The aim of this search is to find the pressure at which the change in volume per atom of TiCu (P4/nmm) reaches -4.1 %, within 0.1 %. The question is answered with PBE calculations in CP2K 2026.2. It should be kept in mind that the runs are restricted to the settings 1.5, 3, 4.5 and 6 GPa.

Starting at 4.5 GPa, the calculation returns -3.1 %. This is too high, and a single run does not show which way the setting should move, so a second run is made at 3 GPa. It gives -2.2 %. By a linear estimate from the two most recent runs, the target lies at about 6.2 GPa. The calculation at the nearest available setting, 6 GPa, gives -4.1 %. With -4.1 % at 6 GPa, the target of -4.1 % is met, after three runs in total.